# Finding the biaxial strain in the (001) plane that gives AlGa2In2As5 (Imm2) a specified density

For AlGa2In2As5 (Imm2), the biaxial strain in the (001) plane is sought at which the density equals 5.032 g/cm³ within a tolerance of 0.008 g/cm³. The calculations are done with PBEsol in VASP. Calculations can be carried out only at the following settings: 0, +1.2, +2.4 and +3.6 %.

Starting at 0 %, the calculation gives 5.150 g/cm³. With the value too high, the choice of the next setting follows from physics: stretching a crystal usually lowers its density. The run at +2.4 % gives 5.037 g/cm³. This is within the tolerance, and the search ends here.